The question was which of these 10 crystals of four elements has a band gap of 2.0 eV, give or take 0.1 eV. I ran the candidates one by one with B3LYP in VASP. Before these runs, the structures were relaxed with a different method, PBE.

Each candidate's mean atomic mass was already available:

```
candidate   structure  mean atomic mass (u)
ZrSiGe2O8        Pmmm                  32.7
ZnCdTeSe         Pmm2                  96.1
Sc2AlInO6          R3                  32.8
HfTiPb2S6        Pmm2                  83.3
Sr2TiSnO6       Fm-3m                  43.8
Na2TaNbO6       Fm-3m                  41.6
ScAl2GaN4        P3m1                  28.1
Si2GeSnO8          Pm                  31.3
MgZn3Cd2O6         C2                  45.1
CuBiSeO        P4/nmm                  91.9
```

Earlier results for crystals of four elements show that those with a higher mean atomic mass mostly have a smaller band gap. I used that to pick the next candidate.

First up was CuBiSeO. The result was 1.5 eV.

The result was below the target. So I went to a lower mean atomic mass and chose HfTiPb2S6 (83.3 u). That gave 2.0 eV.

That matches 2.0 eV within the tolerance. This is the one. It took two runs.